**Picking one of the crystals with the half-Heusler structure by its maximum zone-centre phonon frequency without LO shift**

We want to find, among 9 crystals with the half-Heusler structure, one whose maximum zone-centre phonon frequency without LO shift is 292.70 cm⁻¹ to within 2.00 cm⁻¹. Each candidate is calculated in turn with optB88-vdW in VASP 6.6.1.

From previous calculations we already know the mean nearest-neighbour distance of each candidate. These values are listed here.

| candidate | mean nearest-neighbour distance (Å) |
|---|---|
| TiPtSi | 2.56 |
| HfAlCu | 2.59 |
| TaNiSi | 2.46 |
| HfAlAu | 2.71 |
| HfPtSi | 2.64 |
| HfAlPd | 2.68 |
| NbNiSi | 2.46 |
| LiSnBi | 3.16 |
| ZrPtSi | 2.66 |

For crystals with the half-Heusler structure, earlier results suggest that the mean nearest-neighbour distance and the maximum zone-centre phonon frequency without LO shift mostly move in opposite directions, so those with a larger mean nearest-neighbour distance tend to have a lower maximum zone-centre phonon frequency without LO shift. This guides the choice.

The search begins with HfAlAu, at 247.64 cm⁻¹. Because the result is too low, we choose TaNiSi next, whose mean nearest-neighbour distance of 2.46 Å is smaller. Its value is 293.07 cm⁻¹. That matches the target of 292.70 cm⁻¹ closely enough, and this crystal is the one the search was after.